Using r2SCAN in Quantum ESPRESSO, we search for the share of O replaced by F at which the maximum gap near the Fermi level of SiO2 (rutile) equals 5.5 eV to within 0.2 eV. The starting point for these calculations was a set of structures already relaxed with PBE. The calculations, however, can be carried out only at 0, 6.25, 12.5 and 25 %, so any answer has to come from among these settings.

We begin at 25 %, where the calculation yields 1.9 eV.

The first run was made at one end of the range of settings, and its value came out too low. Only settings on one side of it are left to try, so we turn next to 12.5 %, which gives 3.6 eV.

We are moving in the right direction but have not gone far enough. Continuing to 6.25 %, we obtain 4.4 eV.

Since the last step helped but did not reach the target, we go further, to 0 %, where the calculation gives 5.5 eV.

This meets the target of 5.5 eV within the tolerance, which brings the search to an end.